This section searches for the biaxial strain in the (100) plane at which SiGe3O8 (P2) has a minimum direct gap of 2.943 eV, within 0.020 eV. The runs use PBEsol in Quantum ESPRESSO. At present, the runs are limited to -2.25, -1.5, -0.75 and 0 %.

The search opens with a run at 0 %, which gives 2.582 eV. A first run at the edge of the range gave a value that was too low. Because settings remain on one side only, -0.75 % is tried next. It gives 2.774 eV.

Drawing a straight line through the last two results puts the target near -1.41 %. The closest setting on offer, -1.5 %, gives 2.947 eV. With the target of 2.943 eV met within the tolerance, the search ends.

The table below lists every run described above, in the order in which they were made.

```
strain (%),minimum direct gap (eV)
0,2.582
-0.75,2.774
-1.5,2.947
```